For Ge2SiN4 (P2_1/m), we searched for the pressure that brings the lattice parameter c to 7.8234 Å, allowing a deviation of 0.0100 Å, using PBEsol as implemented in VASP 6.6.1. Runs are available at 0, 4, 8 and 12 GPa and at no other settings.

At 0 GPa, the starting point, the result is 7.9107 Å. The value so far is too high. Since pressure usually shortens the lattice parameters, the next run moved to 8 GPa, which gave 7.8047 Å.

Between 0 GPa and 8 GPa the result passes the target. A run at 4 GPa, within that range, gives 7.8565 Å. The target of 7.8234 Å is bracketed by the results for 4 GPa and 8 GPa, adjacent settings, but both miss the tolerance. The best available choice is 8 GPa, giving 7.8047 Å. Drawing a straight line between the two results, the target would be reached at about 6.6 GPa.